# Finding the strain along [0001] under uniaxial stress at which SiGe2Sn (R3m) reaches a target density

In this protocol the strain along [0001] under uniaxial stress is varied until the density of SiGe2Sn (R3m), calculated with PBEsol in the unnamed code, matches 4.814 g/cm³ within 0.007 g/cm³. Only the settings -2.4, -1.2, 0, +1.2 and +2.4 % are admissible in the runs, which means that the search proceeds over these values alone.

The search opens with a run at 0 %, which gives 4.890 g/cm³. As the current result is too high and stretching a crystal usually lowers its density, the search continues on the side this indicates, with +1.2 %. That run gives 4.852 g/cm³. From a straight line through the last two points, the target should lie at about +2.4 %. The closest setting that can be used is +2.4 %, which yields 4.816 g/cm³. That is close enough to the target, so the search stops at this point, having taken three runs.